To find the strain along a shortest lattice vector under uniaxial stress that brings the density of states near the Fermi level of CoBr2 (single layer) to 1.568 states/eV per atom (tolerance 0.005 states/eV per atom), we ran a series of WC calculations in FLEUR MaX-R8.1. The crystal structures used here had previously been relaxed with PBEsol. Within this study, runs can be made at 0, +0.8, +1.6 and +2.4 % and at no other setting.

Our initial setting of 0 % gives 1.669 states/eV per atom. +0.8 % was tried next, because the first run, made at the end of the range of settings, gave a value that was too high and left candidates on one side only. It gave 1.649 states/eV per atom.

Continuing beyond the previous setting to +2.4 % gives 1.569 states/eV per atom. This lies within the tolerance, and the search for 1.568 states/eV per atom ended after three runs.